The goal is a lattice parameter a of 3.652 Å for GaS (R-3m), within 0.001 Å, by adjusting the share of Ga replaced by Al. The runs below were done with rVV10 in the unnamed code. The set of settings is fixed at 0, 7.14, 12.5 and 25 %, and runs outside that set are not possible.

At 12.5 % the result is 3.658 Å. Since the result is too high and a single run cannot tell the direction, I checked 7.14 % as well. The result there is 3.659 Å. The last step went the wrong way, so the next run is at 25 %, on the other side. It gives 3.652 Å. That falls within the tolerance around the target, which ends the search.

The full list of runs, in the order they were carried out, is below.

```json
[
  {"share replaced (%)": 12.5, "a (Å)": 3.658},
  {"share replaced (%)": 7.14, "a (Å)": 3.659},
  {"share replaced (%)": 25, "a (Å)": 3.652}
]
```